Target: a maximum zone-centre phonon frequency without LO shift of 150.6 cm⁻¹, within 30.0 cm⁻¹, among 14 crystals of space group P-6m2. Candidates are calculated sequentially with PBE in VASP.

Each candidate's volume per atom has already been calculated. The values are summarised in the table below.

| candidate | volume per atom (Å³) |
|---|---|
| ZnCuO2 | 11.50 |
| ZrTaSe2 | 21.82 |
| TaMoN2 | 10.51 |
| RbPb2PBr2 | 33.50 |
| SiC | 11.08 |
| Cs3Br2Cl | 48.24 |
| AlBN2 | 10.22 |
| Ca2SeS | 30.43 |
| Ti2PBr | 17.10 |
| Ag3I2Br | 28.37 |
| In3BrCl2 | 34.72 |
| Al2CoCu | 13.05 |
| Cu2PdSn | 17.40 |
| Cs3IBr2 | 53.62 |

The choice of candidate is guided by earlier results for crystals of space group P-6m2: in these, the volume per atom and maximum zone-centre phonon frequency without LO shift mostly move in opposite directions, so a larger volume per atom points to a lower maximum zone-centre phonon frequency without LO shift.

We begin with Cs3Br2Cl, which gives 119.8 cm⁻¹.

The last result is short of the target, so the search moves to In3BrCl2, which has a smaller volume per atom (34.72 Å³). It returns 151.7 cm⁻¹.

The value is close enough to 150.6 cm⁻¹, so this is the crystal required.